For ZrHf2Se5S (Cm), we look for the share of Se replaced by Te that brings the lattice parameter c to 6.584 Å, allowing a deviation of 0.030 Å, and we do so by running r2SCAN+D3(BJ) calculations in VASP. In answering this, we are restricted to the settings at which a run can be made, namely 0, 20, 60, 80 and 100 %.

Our first run is made at 80 % and returns 6.675 Å. We are above the target and need a second point to see which way to go. At 100 % the calculation gives 6.707 Å. Fitting a straight line to the last two points, we expect the target at about 23 %, so the next run is at 20 %, the nearest available setting. It yields 6.313 Å. With the target enclosed by the runs at 20 % and 80 %, we choose 60 %, which lies between them, and the calculation gives 6.569 Å. The result therefore lies close enough to the target of 6.584 Å, and we stop after four runs.